Reaching a wanted lattice parameter c in WS2 (R3m): a scan of the pressure

At which pressure does the lattice parameter c of WS2 (R3m) come to 17.276 Å, within 0.040 Å? This is answered with calculations using PBE+D3(BJ) in GPAW 26.7.0. The choice is limited to 0, 1.5, 3 and 4.5 GPa, because runs were possible only at these settings.

A first run at 0 GPa results in 18.101 Å. Up to this point the value was too high. It is known that pressure usually shortens the lattice parameters, so the search moved to 1.5 GPa and obtained 17.754 Å.

The last two runs give a linear estimate of about 3.6 GPa. The nearest setting to this is 3 GPa, where the result is 17.502 Å. A straight line through the last two runs reaches the target at about 4.3 GPa. The nearest available setting is 4.5 GPa, which gives 17.302 Å. The difference from the target is within the tolerance, and the search was complete after four runs.